# Films that contain indium: a search by surface energy

We search 14 films that contain indium for one with a surface energy of 0.28 J/m², allowing 0.04 J/m² either way. Each candidate is calculated on its own, with PBE in VASP.

Each candidate's mean nearest-neighbour distance is known from earlier calculations, as shown in this table:

| candidate | crystal structure | film | mean nearest-neighbour distance (Å) |
|---|---|---|---|
| In2AsN(11-20) | P3m1 | 5.9 Å | 2.2690 |
| MgGaInO4(11-20) | R3m | 6.8 Å | 1.9677 |
| Ga2In3Sb2As3(11-20) | R3m | 8.8 Å | 2.6124 |
| InN(110) | zinc blende | 7.1 Å | 2.1294 |
| Al2InAs3(010) | Imm2 | 6.2 Å | 2.5048 |
| Sc4InN5(010) | Immm | 6.8 Å | 2.2242 |
| AlGaInN3(11-20) | P3m1 | 6.6 Å | 1.9087 |
| In5As4P(11-20) | R3m | 4.3 Å | 2.5935 |
| InNi3(111) | Cu3Au type | 8.6 Å | 2.5480 |
| InCuTe2(110) | I-42d | 8.9 Å | 2.6212 |
| Sc3InN4(11-20) | R-3m | 4.9 Å | 2.1906 |
| ZnAlInS4(11-20) | R3m | 7.9 Å | 2.3329 |
| AlIn4As4P(11-20) | R3m | 4.3 Å | 2.5364 |
| ScZnInO4(11-20) | R3m | 8.6 Å | 2.0105 |

Earlier results tell us something useful about films that contain indium: when the mean nearest-neighbour distance is larger, the surface energy is mostly lower. This guides which candidate we pick.

1. First we calculate InN(110) and get a surface energy of 1.25 J/m².
2. Too high. So we look for a larger mean nearest-neighbour distance and choose AlIn4As4P(11-20), at 2.5364 Å. Its result is 0.40 J/m².
3. If we draw a straight line through the last two results, the target falls at a mean nearest-neighbour distance of about 2.5939 Å. The closest remaining candidate is In5As4P(11-20) (2.5935 Å), which gives 0.37 J/m².
4. We are above the target, which points to a larger mean nearest-neighbour distance. The next candidate is InCuTe2(110), with a mean nearest-neighbour distance of 2.6212 Å, and it gives 0.28 J/m².

That is the crystal we wanted. The search ends here.